# The band gap of Ca3PCl3 (Pm-3m) as a function of biaxial strain in the (001) plane, and where it hits the target

Target: a band gap of 1.561 eV for Ca3PCl3 (Pm-3m), with a tolerance of 0.010 eV. The setting to vary is the biaxial strain in the (001) plane, and the calculations use PBEsol in VASP 6.6.1. Only the settings -3, -1.5, 0, +1.5 and +3 % are available, so the search is limited to these values.

At 0 %, the first result is 1.657 eV.

That is too high. One run does not show which way to go, so a second run follows at +1.5 %. It gives 1.685 eV.

The value moved away from the target, so we turn around and try −3 %. The result is 1.455 eV.

From the last two runs, a linear estimate points to −0.9 %. Rounding to the nearest available setting, we run at −1.5 % and obtain 1.563 eV.

This is within the tolerance, so the search ends here.